Search among crystals that contain cadmium for a target Debye temperature

Target: a Debye temperature of 185.6 K, within 5.0 K. Candidates: 14 crystals that contain cadmium. Method: PBEsol in GPAW, one candidate per run. Known beforehand for all candidates is the mean atomic mass, given here:

```
candidate      structure  mean atomic mass (u)
CdS             wurtzite                  72.2
LiAlCd2Te4         I-42m                  96.1
Zn3CdSe2S2          Cmm2                  66.3
BeCdSeS              R3m                  58.1
Cd3Pd2             P-3m1                 110.0
CdSe         zinc blende                  95.7
ZnCd2Te3            P3m1                 112.2
ZnInCdCuS4           I-4                  60.5
Cd3HgSe2S2          Pmm2                  95.0
ZnCd2Se3            Imm2                  87.9
BeCd2Se3            P3m1                  78.5
Cd2SiGeP4            I-4                  56.2
Cd2Hg2Te3Se         P3m1                 136.0
MgZnCd2Te4          P3m1                 103.1
```

Earlier results for crystals that contain cadmium show that those with a higher mean atomic mass mostly have a lower Debye temperature. This guides the choice of candidates.

The calculation for LiAlCd2Te4 comes first and yields 172.5 K.

Since the value is below the target, the search moves to a lower mean atomic mass. ZnCd2Se3, at 87.9 u, yields 209.2 K.

A straight line through the two latest results gives a mean atomic mass of about 93.2 u. Cd3HgSe2S2 comes nearest with 95.0 u, and its result is 185.0 K.

The search ends with this crystal.